**Finding the pressure that gives GaCuO2 (R-3m) a chosen maximum zone-centre phonon frequency without LO shift**

The question here is which pressure sets the maximum zone-centre phonon frequency without LO shift of GaCuO2 (R-3m) to 762 cm⁻¹, within 2 cm⁻¹, and we answer it with r2SCAN calculations in the unnamed plane-wave code. Only the settings 0, 2.5, 5, 7.5 and 10 GPa are open to calculation.

A first calculation at 2.5 GPa gives 738 cm⁻¹. To find the direction from a value that is too low, we add a run at 7.5 GPa, which yields 762 cm⁻¹. This lies within the tolerance of the target, so the search ends.